Matching the lattice parameter a of Ni2HgSi (P4/mmm) to a goal through the pressure

We want to find the pressure at which Ni2HgSi (P4/mmm) has a lattice parameter a of 2.826 Å, give or take 0.003 Å. To find it, we run PET-OMat-S calculations in UPET 0.3.1. The available settings are limited to 0, 4, 8, 12 and 16 GPa.

We start at 0 GPa and get 2.844 Å. Our current value is too high, and pressure usually shortens the lattice parameters. The search therefore moves to 4 GPa, which gives 2.825 Å. The result is close enough to the target, so we are done after two runs.